For AlCo (CsCl type), the biaxial strain in the (111) plane is varied until the density comes to 6.43 g/cm³ within 0.01 g/cm³. Method: LDA, program: CP2K 2026.2. Runs are possible only at the following settings: 0, +0.75, +1.5 and +2.25 %.

Starting at 0 %, a value of 6.58 g/cm³ is found. Because stretching a crystal usually lowers its density, and the value obtained so far is too high, the search was moved to +1.5 %. This run gave 6.43 g/cm³. The value is within the tolerance, and the search was stopped here, after two runs.